Finding the share of Cu replaced by Zn that gives AlCu (C2/m) a chosen lattice parameter c

The aim is to find the share of Cu replaced by Zn at which the lattice parameter c of AlCu (C2/m) reaches 6.8709 Å, within 0.0060 Å. Calculations with PET-OMAD-S in UPET answer this. Only the settings 0, 6.67, 10 and 20 % are accessible in the calculations.

Starting at 6.67 %, the calculation returns 6.8566 Å. This value is too low. A single run does not show which way to go, so a second run is made at 0 %. It gives 6.8163 Å.

Following a straight line through the two latest results, the target should lie near 9.0 %. The run is made at 10 % and yields 6.8747 Å. This result lies within the tolerance, so the search ends here.

The runs described above are summarised below in chronological order.

```json
[
  {"share replaced (%)": 6.67, "c (Å)": 6.8566},
  {"share replaced (%)": 0, "c (Å)": 6.8163},
  {"share replaced (%)": 10, "c (Å)": 6.8747}
]
```